# A search by maximum zone-centre phonon frequency without LO shift among crystals of two elements

This search goes through 9 crystals of two elements to find a maximum zone-centre phonon frequency without LO shift of 512 cm⁻¹, within 10 cm⁻¹. We calculate the maximum zone-centre phonon frequency without LO shift with PBE in VASP for one crystal at a time.

Earlier calculations give the volume per atom of each candidate, as the following table lists.

| candidate | structure | volume per atom (Å³) |
|---|---|---|
| Ta3Ag | Cu3Au type | 17.99 |
| ZnS | P6_3mc | 20.19 |
| AgSe3 | Im-3m | 21.64 |
| Zr2Ag | I4/mmm | 21.49 |
| InSn | Cmme | 27.95 |
| AgO | P2_1/c | 14.31 |
| Si3Pb | P3m1 | 24.99 |
| AgSn3 | P-6m2 | 25.33 |
| LiAg2 | CdI2 type | 16.94 |

Earlier results for crystals of two elements guide the search. In these crystals, the maximum zone-centre phonon frequency without LO shift is mostly lower when the volume per atom is larger. We begin with Si3Pb and obtain 429 cm⁻¹. The result lies below the target. We therefore turn to AgSe3, whose volume per atom of 21.64 Å³ is smaller, and obtain 155 cm⁻¹. With AgSe3, the result departs from the target despite the rule of thumb, so the volume per atom alone does not settle it. A smaller volume per atom should raise the value, so we try AgO (14.31 Å³) and find 518 cm⁻¹. So the search ends here, with the crystal it looks for.